Identifying crystals that contain gallium with a target band gap

Which of 10 crystals that contain gallium has a band gap of 2.85 eV, within 0.09 eV? To answer this, the band gap is calculated candidate by candidate at the r2SCAN+D3(BJ) level using GPAW. All structures had been optimised with PBE before the present calculations.

The table below lists the previously known mean atomic mass of each candidate.

| candidate | structure | mean atomic mass (u) |
|---|---|---|
| Al3Ga2As3P2 | Imm2 | 50.71 |
| Al2Ga2P3N | Cm | 37.54 |
| AlGaIn2Se6 | P-6m2 | 80.02 |
| GaInP2 | P-4m2 | 61.62 |
| GaInSb2 | P-4m2 | 107.02 |
| Al4GaInN6 | Cm | 31.38 |
| Ga2S3 | R-3c | 47.13 |
| GaSb | zinc blende | 95.74 |
| Al2Ga3InN6 | P3m1 | 38.50 |
| GaN | wurtzite | 41.87 |

For crystals that contain gallium, earlier data suggest that the band gap is mostly smaller where the mean atomic mass is higher, which is used to direct the search.

1. GaSb is calculated first and gives 0.15 eV.
2. Since the result lies below the target, the next candidate should have a lower mean atomic mass. The choice is Al4GaInN6 (31.38 u), giving 2.80 eV.

Agreement with 2.85 eV is achieved within the tolerance, identifying this crystal as the one sought.